Tuning the volume per atom of As (R-3m) by pressure

Target: volume per atom of As (R-3m) at 18.3 Å³ ± 0.2 Å³. Variable: pressure. Method PBE+D3(BJ), program unnamed. Runs are available only at -2, 0, 7.5 and 10 GPa.

First run at -2 GPa gives 21.9 Å³. The result is too high, and pressure lowers the volume per atom. That points to 0 GPa, which was run next and gives 20.9 Å³. From a linear fit to the last two runs, target near 5.2 GPa. Closest setting 7.5 GPa gives 18.8 Å³. Estimate by straight line: 9.3 GPa. Next run at 10 GPa: 18.3 Å³. That meets the tolerance. No further runs needed.